**Finding the biaxial strain in the (010) plane that gives CoNiSi4 (C2/m) its desired volume per atom**

The aim here is to find the biaxial strain in the (010) plane at which CoNiSi4 (C2/m) attains a volume per atom of 11.622 Å³, to within 0.030 Å³. The answer comes from calculations with LDA, run in CP2K. Calculations are available only at the following settings: -4.5, -3, -1.5 and 0 %.

The first run, at 0 %, gives 12.323 Å³.
It is well established that stretching a crystal usually gives it more volume. As the current result was too high, the setting -1.5 % was the sensible next choice, and it returned 12.096 Å³.
A straight line through the previous two results meets the target at approximately -4.6 %. Running at the nearest available setting, -4.5 %, gives 11.637 Å³.
The result falls within the tolerance, which concludes the search.